The aim was to find the pressure at which the density of Zr3Ag3Hg2 (Pmm2) reached 10.818 g/cm³, within 0.040 g/cm³. This was answered with PBEsol calculations in the unnamed code. Runs were possible only at the following settings: 0, 2, 4 and 8 GPa.

The search began at 0 GPa, which gave 10.650 g/cm³. The result up to this point was too low, and pressure raises the density. The search therefore went on with 2 GPa, which gave 10.845 g/cm³. The result fell within the tolerance, and no further runs were needed. The runs, interpolated, placed an exact 10.818 g/cm³ near 1.72 GPa.